Goal: find the biaxial strain in the (001) plane at which CsF (rock salt) has a volume per atom of 28.2 Å³ (±0.1 Å³). All runs used PET-MAD-S 1.6 in UPET. Runs are only available at 0, +0.75, +1.5 and +2.25 %.

First run at 0 %, result 27.2 Å³. Stretching a crystal usually gives it more volume. With the current value too low, that points to +1.5 %, and the run there gives 27.9 Å³. The last two runs, joined by a straight line, put the target near +2.14 %. The closest available, +2.25 %, gives 28.2 Å³. This is within the tolerance, and the search is done.